In this section I look among 8 sheets that contain tungsten for one whose energy above the bulk is 0.451 J/m², to within 0.002 J/m². Each candidate was calculated in turn with PBE+D3(BJ), using the unnamed plane-wave code.

I begin with the layer spacing of the candidates, known from earlier calculations and given in the table below.

```
candidate  layer spacing (Å)
WTe2                   6.871
WSe2                   6.405
Cu2WP2Cl2              5.128
WS2                    6.085
TaWSe4                 6.330
W2TeS3                 6.425
W2MoSeS5               6.119
W4SeS7                 6.117
```

To choose among the candidates, I rely on a trend seen in earlier results for sheets that contain tungsten: where the layer spacing is larger, the energy above the bulk is mostly higher as well.

A first calculation, for WS2, gives 0.576 J/m².

As the value is too high, I went on to Cu2WP2Cl2, whose layer spacing of 5.128 Å is smaller. The calculation gives 0.450 J/m².

That matches the target of 0.451 J/m², and the search among the crystals is complete.